Which strain along [010] under uniaxial stress brings the volume per atom of ZnSiN2 (Pna2_1) to 10.128 Å³, within 0.008 Å³, can be answered with PBEsol calculations in VASP 6.6.1, and that is what was done here. We can run the calculation at -3, -2, -1 and 0 % and at no other setting.

The search begins at 0 %, which gives 10.280 Å³. Because stretching a crystal usually gives it more volume, a result that is too high points toward −1 %. Running that setting gives 10.230 Å³. A linear estimate from the last two results points to roughly −3.0 %. Running at −3 %, the nearest setting to that, gives 10.127 Å³. That is within the tolerance of the target, so the search stops here.